### Finding the strain along [100] under uniaxial stress that gives ZrVC2 (C2/m) a chosen density

Our target is a density of 6.298 g/cm³ for ZrVC2 (C2/m), within 0.004 g/cm³. We vary the strain along [100] under uniaxial stress and calculate each setting with PBE in VASP. We treat the settings as a discrete list: -1.6, -0.8, 0, +0.8 and +1.6 %. A run at any value outside this list is not possible.

Our first setting is 0 %. It gives 6.259 g/cm³. So far the result is too low. We know that stretching a crystal usually lowers its density. This points us to -0.8 %, and the run there gives 6.276 g/cm³. The last two runs, joined by a straight line, put the target at about -1.84 %. We take -1.6 % as the nearest setting and find 6.297 g/cm³. With this value inside the tolerance, the search is complete after three runs.

We now collect the runs above in one table, keeping the order in which they ran.

```
strain (%)  density (g/cm³)
0                     6.259
-0.8                  6.276
-1.6                  6.297
```